Searching crystals with the zinc-blende structure for a target minimum direct gap

This part of the data set looks for a crystal among 10 crystals with the zinc-blende structure whose minimum direct gap is 2.34 eV, to within 0.20 eV. Candidates are calculated one after the other with PBE in Elk.

The known mean atomic masses of the candidates are given in the table that follows.

| candidate | mean atomic mass (u) |
|---|---|
| GaAs | 72.3 |
| GaP | 50.3 |
| AgI | 117.4 |
| BAs | 42.9 |
| BP | 20.9 |
| HfC | 95.3 |
| BeS | 20.5 |
| SiGe | 50.4 |
| BN | 12.4 |
| ZrC | 51.6 |

In earlier results for crystals with the zinc-blende structure, a smaller minimum direct gap mostly appears together with a higher mean atomic mass, and the search used this relation to decide which candidates to calculate.

The first candidate is BAs, which gives 3.25 eV.

Since the value lies above the target, the search moves to a higher mean atomic mass and takes ZrC (51.6 u), which yields 0.54 eV.

The last two results, joined by a straight line, point to a mean atomic mass of about 45.8 u. Since GaP comes nearest among those left, with 50.3 u, it is calculated next and gives 1.57 eV.

The search ended after three runs without a match. Taken together, the results so far and the rule that guided the search point to a crystal with a mean atomic mass between 42.9 u and 50.3 u, but none of the untried candidates falls in that range. The closest result was that of GaP, at 1.57 eV.